We calculate the volume per atom of 10 crystals that contain germanium with SevenNet-0 in SevenNet, one candidate at a time, until one comes within 0.600 Å³ of 13.056 Å³.

Each candidate's mean atomic mass is available from the outset and is listed below.

| candidate | structure | mean atomic mass (u) |
|---|---|---|
| Si3Ge3N8 | P-6 | 29.59 |
| HfTaSi2Ge2 | C2 | 93.48 |
| Zr2SiGe | Pmn2_1 | 70.79 |
| Ga2Cd3GeO8 | Cm | 48.38 |
| Si2GeSnO8 | Immm | 31.29 |
| Co3W3Si2Ge | P-62m | 95.24 |
| Li4MgZnSiGeO8 | Pm | 21.63 |
| ZrTiSi3Ge | C2 | 49.33 |
| Si2GeSn3Se12 | P1 | 79.59 |
| ZnGeTe2 | R-3m | 98.30 |

Among crystals that contain germanium, a higher mean atomic mass has mostly gone with a larger volume per atom in earlier results, and the search uses this to choose candidates.

The first candidate is ZnGeTe2, and its volume per atom comes out at 25.608 Å³. We need to come down, so we try Ga2Cd3GeO8, whose mean atomic mass of 48.38 u is lower. The calculation gives 12.716 Å³. This is the crystal we were looking for, and the search ends here.